Question: at what pressure is the maximum zone-centre phonon frequency without LO shift of FePd (P4/mmm) equal to 178.62 cm⁻¹, within 1.00 cm⁻¹? Method: MEAM calculations with LAMMPS. The choice is limited to 0, 2.5, 5, 7.5 and 10 GPa, the only settings at which runs can be made.

A first run at 0 GPa gives 163.43 cm⁻¹. The first result, taken at an end of the range, was too low. That leaves settings on one side only, so we go on with 5 GPa, which yields 179.30 cm⁻¹. The result is within the tolerance, so no more runs are needed. The search took two runs. An interpolation between the runs puts exactly 178.62 cm⁻¹ at about 4.79 GPa.